Which pressure gives LaScO3 (P3m1) a mean nearest-neighbour distance of 2.185 Å, within 0.001 Å? Runs with r2SCAN in VASP are used to find it. Runs are available only at 0, 2, 4 and 8 GPa.

The first setting is 8 GPa. It gives 2.175 Å.

So far the result is too low. Because pressure usually brings the atoms closer together, the search moved to 4 GPa. That run gave 2.185 Å.

This value lies close enough to the target of 2.185 Å. The search is complete.